Exercise: which of 10 zinc-doped crystals that contain arsenic has a substitution energy of 0.421 eV, within 0.010 eV? The substitution energy is calculated with PET-MAD-S 1.6+D3(BJ) in UPET, one candidate at a time.

From earlier calculations, the candidates have the following values of change in volume per atom.

```
candidate    crystal structure                      defect  change in volume (%)
Al2Ga5As7                  R3m  Zn-doped, cell of 42 atoms                -0.222
Ga4AsP3                   Amm2  Zn-doped, cell of 32 atoms                -0.176
AlInAs2                  P-4m2  Zn-doped, cell of 32 atoms                -0.366
GaAl3As4                 P-43m  Zn-doped, cell of 32 atoms                -0.235
InAs                      Pa-3  Zn-doped, cell of 32 atoms                -1.723
GaAlAs2                 Pmn2_1  Zn-doped, cell of 32 atoms                -0.281
GaInBiAs                   R3m  Zn-doped, cell of 28 atoms                -2.039
Al4Sb3As                 P-43m  Zn-doped, cell of 32 atoms                -0.267
Al3Ga2SbAs4                R3m  Zn-doped, cell of 30 atoms                -0.458
GaIn4Sb3As2                 Cm  Zn-doped, cell of 30 atoms                -1.827
```

Use the trend found earlier for zinc-doped crystals that contain arsenic: a larger change in volume per atom mostly means a higher substitution energy.

The first candidate is Zn-doped Al2Ga5As7, with a substitution energy of 0.563 eV. To bring the value down, we choose a smaller change in volume per atom. Zn-doped Al3Ga2SbAs4 has -0.458 % and gives 0.433 eV. This is too high, so a crystal with a smaller change in volume per atom comes next: Zn-doped InAs, with a change in volume per atom of -1.723 %. It gives 0.422 eV. This is the crystal sought, found after three runs.